The task is set for Ga2O3 (R-3c). At which biaxial strain in the (0001) plane does its in-plane stress come to 5.543 GPa, within 1.000 GPa? Calculations with PBEsol in the unnamed code are used to answer this. Calculations can be carried out at -2.4, -1.2, +1.2 and +2.4 %, and at no other settings.

The first run is made at +2.4 %. It gives 10.312 GPa. -1.2 % is chosen next. The reason is that the current value is too high and more stretching needs more tensile stress. The run at -1.2 % gives -5.726 GPa. From a linear estimate, the target is expected near +1.3 %. So +1.2 % is used, as the closest setting. The result is 5.344 GPa. This meets the target: 5.344 GPa at +1.2 %. The total is three runs.